The aim here is to find the share of Te replaced by Se at which the elastic constant C11 of BiSbTe3 (R3m) reaches 87.2 GPa within 0.6 GPa, using PBE+D3(BJ) calculations in the unnamed plane-wave code. Runs are available at 0, 33.3, 66.7 and 100 % and at no other settings, which means the setting in question can only be one of these.

The first run, at 33.3 %, gives 81.9 GPa. The result falls short of the target, and a second point is needed to tell which way to move. At 100 %, the value is 89.9 GPa. A straight line through the last two runs reaches the target at about 77 %, so the nearest available setting, 66.7 %, is taken next and gives 87.4 GPa. That is close enough to 87.2 GPa to fall within the tolerance, and no further runs were needed.